Dependence of the effective electron mass of KHf2BiO6 (Pmm2) on strain along [100] under uniaxial stress

This section determines the strain along [100] under uniaxial stress required for KHf2BiO6 (Pmm2) to reach an effective electron mass of 1.350 mₑ within 0.010 mₑ. All runs were performed in SIESTA at the PBE level. The crystal structures used here had previously been relaxed with PBEsol. The runs are restricted to the settings -1.5, 0, +1.5 and +3 %.

Starting at 0 % gave 1.317 mₑ. As the result lies below the target and the trend is not yet known, a second point was calculated at +1.5 %, with the result 1.380 mₑ. It was found that 1.350 mₑ falls between the results for 0 % and +1.5 %, which are neighbouring settings, while neither result is within the tolerance. The search was therefore ended without a match. +1.5 % is the closest, at 1.380 mₑ. A linear estimate places the target at about +0.8 %.